**Al8Sb3As3P2 (P3m1): determination of the strain along [0001] under uniaxial stress that yields a specified mean nearest-neighbour distance**

This section determines the strain along [0001] under uniaxial stress required for Al8Sb3As3P2 (P3m1) to reach a mean nearest-neighbour distance of 2.5011 Å within 0.0020 Å. All runs were performed in UPET at the PET-MAD-S 1.6 level. Runs can be carried out at -2.4, -1.2, 0, +1.2 and +2.4 % and at no other settings.

Starting at 0 % gave 2.4831 Å. Because stretching a crystal usually moves its atoms apart, a result that is too low indicates on which side the next setting lies. +2.4 % was therefore run, giving 2.5021 Å. With this result inside the tolerance, the search was concluded after two runs.